## Tuning the pressure to reach a chosen maximum zone-centre phonon frequency without LO shift in H5C5N3O (P-1)

Which pressure brings the maximum zone-centre phonon frequency without LO shift of H5C5N3O (P-1) to 3438.2 cm⁻¹? We accept anything within 1.0 cm⁻¹. To find out, we run rVV10 in the unnamed plane-wave code. The catch is that runs exist for 0, 2, 4, 6 and 8 GPa and for nothing in between.

The first run is at 2 GPa. It gives 3451.0 cm⁻¹. We are above the target. To learn which way to move, we run at 4 GPa. The result is 3445.2 cm⁻¹. Draw a straight line through the last two runs. It hits the target at about 6.4 GPa. The nearest setting we can use is 6 GPa, and it gives 3441.8 cm⁻¹. From a straight line through the last two runs, the target sits at roughly 8.1 GPa. Running at 8 GPa, the closest option, gives 3438.6 cm⁻¹. This is close enough to 3438.2 cm⁻¹. We are done, after four runs.